Our goal here: a mean nearest-neighbour distance of 2.464 Å for MoSeS (P-6m2), within 0.001 Å, by choosing the right strain along [1-100] under uniaxial stress. All runs are done with CHGNet 0.3.0+D3(BJ) in the chgnet package. The settings we are able to run are -2.4, -1.6, -0.8 and 0 %, and no others.

We start at 0 % and get 2.472 Å. It helps to remember that stretching a crystal usually moves its atoms apart. Our value is too high, so −1.6 % is the next setting on the right side, and it gives 2.457 Å. Fitting a straight line to the last two points gives about −0.85 %. The closest setting we can use is −0.8 %, with a result of 2.465 Å. This is within the tolerance of the target, so the search stops here.